### Which of the films that contain indium meets a target ionisation energy

One at a time, 13 films that contain indium are calculated with PBE in SIESTA until one reaches an ionisation energy of 3.624 eV, within 0.080 eV. Structures come from a prior relaxation with PBEsol.

The table lists the band gap for each candidate, taken from earlier calculations.

| candidate | crystal structure | film | band gap (eV) |
|---|---|---|---|
| In3Sb2As(11-20) | P3m1 | 9.0 Å | 0.877 |
| Sc2InN3(10-10) | P-3m1 | 11.2 Å | 0.381 |
| Sc2Al5In3N10(11-20) | – | 8 Å, Sc at the surface | 1.807 |
| ScInN2(110) | P4/mmm | 4.5 Å | 0.150 |
| Ga3In2As5(100) | I-4m2 | 4.1 Å | 1.346 |
| Al2GaIn2P5(11-20) | R3m | 4.0 Å | 2.034 |
| InAlN2(11-20) | P3m1 | 5.0 Å | 0.783 |
| In2AsP(11-20) | R3m | 4.2 Å | 1.738 |
| YScInN3(001) | – | 10 Å, Y at the surface | 0.634 |
| GaIn2Sb3(11-20) | P3m1 | 4.5 Å | 1.155 |
| YSc2In3N6(100) | – | 10 Å, Y at the surface | 0.326 |
| InN(110) | zinc blende | 7.0 Å | 0.732 |
| InBP2(11-20) | R3m | 3.6 Å | 1.211 |

For films that contain indium, earlier results show band gap and ionisation energy mostly rising together. A larger band gap therefore points to a higher ionisation energy.

Candidate one is InAlN2(11-20), at 4.989 eV.

Above the target. Next is ScInN2(110), whose band gap is smaller at 0.150 eV, giving 3.642 eV.

With this result, the crystal sought is found after two runs.